This section finds the biaxial strain in the (100) plane that gives MoP2 (Cmc2_1) an in-plane stress of 8.2 GPa. The tolerance is 0.8 GPa. PBEsol calculations in the unnamed code are used. Only the settings -2, -1, +1 and +2 % can be used.

A first calculation at -2 % yields -8.9 GPa.

The current result is too low. It is known that more stretching needs more tensile stress. This points to +1 %, which gives 4.1 GPa.

Drawing a straight line through the last two results gives about +1.9 %. At +2 %, the nearest setting, the result is 7.8 GPa.

At +2 %, the result of 7.8 GPa lies within tolerance of the target. The search ends here.